This record asks which of 10 crystals that contain strontium has a volume per atom of 19.046 Å³, to within 0.600 Å³. The volume per atom is calculated for one candidate at a time with r2SCAN in the unnamed code.

The table below gives the known mean atomic mass for every candidate.

| candidate | structure | mean atomic mass (u) |
|---|---|---|
| SrPbO2 | P4/mmm | 81.7 |
| Sr3SiS | P3m1 | 64.6 |
| SrGeCO | P3m1 | 47.1 |
| SrMg2AlIn | I4mm | 55.6 |
| Sr2VO4 | I4/mmm | 41.5 |
| SrCa5Li3Pt3 | Cm | 74.5 |
| SrCa2O3 | Immm | 36.0 |
| SrTiGa2O6 | P4/mmm | 37.1 |
| SrNiS3 | P6_3/mmc | 48.5 |
| SrCuPdGe2 | I-4m2 | 80.6 |

Among crystals that contain strontium, a higher mean atomic mass has mostly gone with a larger volume per atom in earlier results. The search used this as a guide.

The search begins with SrNiS3, whose volume per atom comes out at 20.309 Å³. With the result too high, the next choice is SrGeCO, which has a lower mean atomic mass (47.1 u). The calculation gives 19.141 Å³. As this is close enough to the target of 19.046 Å³, no further crystals were examined.